This search went through 14 films with (001) faces to find one with an electron affinity of 1.27 eV, within 0.20 eV, with the electron affinity obtained for each candidate in turn from PBEsol calculations in GPAW.

Earlier calculations had given the mean nearest-neighbour distance for every candidate. The values were as follows.

| candidate | crystal structure | film | mean nearest-neighbour distance (Å) |
|---|---|---|---|
| Na2S(001) | Pnma | 12.5 Å | 2.714 |
| MgZn2O3(001) | Immm | 9.0 Å | 2.050 |
| TiCu4S4(001) | I-42m | 5.2 Å | 2.192 |
| SiGeO4(001) | P-42_1m | 16.7 Å | 1.804 |
| RbCl(001) | rock salt | 19.6 Å | 3.254 |
| LuVO4(001) | I4_1/a | 8.2 Å | 1.805 |
| AlN(001) | rock salt | 4.0 Å | 2.029 |
| SnSe(001) | rock salt | 8.9 Å | 2.874 |
| GeSnO4(001) | P-42_1m | 18.3 Å | 1.935 |
| TaAlSeO3(001) | – | 10 Å, Se at the surface | 1.980 |
| TlHgSe(001) | – | 7 Å, Tl at the surface | 2.912 |
| HfSO(001) | P2_13 | 5.7 Å | 2.104 |
| SnO2(001) | Pa-3 | 7.7 Å | 2.014 |
| KI(001) | rock salt | 7.0 Å | 3.465 |

We used a trend seen in earlier results for films with (001) faces: a larger mean nearest-neighbour distance mostly went with a smaller electron affinity.

1. The search began with GeSnO4(001). Its electron affinity was calculated as 5.74 eV.
2. That was too high, so a crystal with a larger mean nearest-neighbour distance came next: RbCl(001), whose mean nearest-neighbour distance was 3.254 Å. It gave 1.25 eV.

This was the crystal we had been looking for, and the search ended there.